The target is a band gap of 3.039 eV for SiGeSnN4 (Cm), with a tolerance of 0.003 eV. The biaxial strain in the (001) plane is varied, and each setting is calculated with PBE0@PBE in GPAW. The crystal structures were relaxed beforehand with another method, PBEsol. Only the values -1, -0.5, 0, +0.5 and +1 % can be sampled in the calculations.

A first run at 0 % yields 3.017 eV.

The value is too low. With one run, the direction is not yet known. A second run at +0.5 % gives 2.987 eV.

A straight line through the last two runs reaches the target at about -0.37 %. The nearest available setting is -0.5 %, which gives 3.033 eV.

The last step went the right way but not far enough. The next run is at -1 %, further on, and gives 3.040 eV.

This result lies close enough to the target of 3.039 eV. The search stops after four runs.

The runs, interpolated, place an exact 3.039 eV at about -0.929 %.